On the choice of biaxial strain in the (0001) plane that gives AlGaInP3 (P3m1) a desired volume per atom

For AlGaInP3 (P3m1), the aim is to find the biaxial strain in the (0001) plane at which the volume per atom comes to 21.77 Å³ within 0.06 Å³. Calculations with PBEsol, carried out in VASP 6.6.1, settle the matter. It should be kept in mind that the available settings are restricted to -2, -1, 0, +1 and +2 %, and no calculation can be performed between or beyond them.

The first run, at 0 %, gives 21.92 Å³. It is known that stretching a crystal usually gives it more volume. With the current value too high, this fixes the side on which the search must continue, and the run with -2 % returned 21.28 Å³. With the target bracketed by the runs at -2 % and 0 %, the next setting is -1 %, lying between them. It yields 21.60 Å³. No available setting gives a result within the tolerance. The target 21.77 Å³ falls between the results for the neighbouring settings -1 % and 0 %, yet both remain too far from it. Of these, 0 % comes closest, at 21.92 Å³. Interpolating linearly between them, the target would be reached near -0.5 %.